## Which biaxial strain in the (001) plane gives Si3Ge3N8 (Cc) the wanted minimum direct gap

I want to know at which biaxial strain in the (001) plane the minimum direct gap of Si3Ge3N8 (Cc) reaches 4.3 eV, within 0.1 eV. I answer this with HSE06@PBE calculations in GPAW. Before these calculations I relaxed the structures with PBEsol. The available runs cover 0, +1, +2 and +3 % and nothing in between.

The first run, at 0 %, gives 4.9 eV. My first run used a setting at one end of the available range, and the value came out too high. That left only the settings on one side. I ran +1 % next, and it gave 4.6 eV. The linear estimate from the last two points is +2.0 %. I take +2 % as the nearest available setting. It gives 4.3 eV. This result meets the target within the tolerance, and three runs were enough.